## Finding the right thickness of a film with (100) faces for a chosen minimum direct gap in LiGeBO4 (I-4)

The goal is a minimum direct gap of 2.48 eV for LiGeBO4 (I-4), give or take 0.06 eV. The question is what thickness of a film with (100) faces gets there. We use PBEsol calculations in VASP to find out. Runs were possible at a fixed set of settings only. These were 4.5, 6.8, 9 and 11.3 Å.

A first calculation at 4.5 Å gives 2.32 eV.

A value that is too low at an end of the range leaves just one direction to go. So the search moves to 6.8 Å. This run gives 2.50 eV.

That is within the tolerance, and the search ends.